**Selection from crystals that contain magnesium by formation energy**

Among 11 crystals that contain magnesium, a crystal with a formation energy of -0.20 eV/atom, within 0.05 eV/atom, was sought. The formation energy was calculated for one candidate at a time with PET-MAD-S 1.6 in UPET.

The mean nearest-neighbour distance of each candidate, taken from earlier calculations, is listed below.

| candidate | mean nearest-neighbour distance (Å) |
|---|---|
| MgZr2Hf (Pmm2) | 3.1380 |
| Mg3AlBS6 (Pmn2_1) | 2.1581 |
| Mg2ZnCd2Hg3Te8 (Cm) | 2.7649 |
| Mg2Pb (antifluorite) | 2.9620 |
| La2Mg3Cd5 (Amm2) | 2.8991 |
| MgCd3S4 (Amm2) | 2.4976 |
| La4Mg3InAg8 (Pm-3m) | 3.1192 |
| MgZn3HgTe5 (R3m) | 2.6766 |
| Mg3CdTe4 (P-4m2) | 2.8000 |
| Mg2TeS (Pmn2_1) | 2.5434 |
| MgHg4Te5 (I-4m2) | 2.8307 |

Among crystals that contain magnesium, a larger mean nearest-neighbour distance has mostly gone with a higher formation energy in earlier results, and the selection was made accordingly.

The first candidate is MgZr2Hf, with a formation energy of 0.09 eV/atom.

Too high. Moving to a smaller mean nearest-neighbour distance, the next candidate is Mg2Pb (2.9620 Å), which yields -0.17 eV/atom.

With this result within the tolerance, the search is complete. It required two runs.